Using LDA in SIESTA 5.4.2, we will search for the biaxial strain in the (0001) plane at which the density of BaHfN2 (R3m) comes to 7.42 g/cm³, allowing a deviation of 0.03 g/cm³. You cannot pick any value you like here. Runs are possible at -2.4, -1.2, 0, +1.2 and +2.4 %, and at no other settings.

The first calculation, at 0 %, gives 7.62 g/cm³. So far the value is too high. Since stretching a crystal usually lowers its density, the next setting should lie on the side this points to, so we try +1.2 %. It gives 7.49 g/cm³. A straight line through the last two runs reaches the target at about +1.8 %. The nearest available setting is +2.4 %, which gives 7.36 g/cm³. No setting gives a result within the tolerance. The two neighbours +1.2 % and +2.4 % have results on either side of the target of 7.42 g/cm³, and +2.4 % is the closer of them with 7.36 g/cm³. A straight line between the two results would meet the target at about +1.8 %.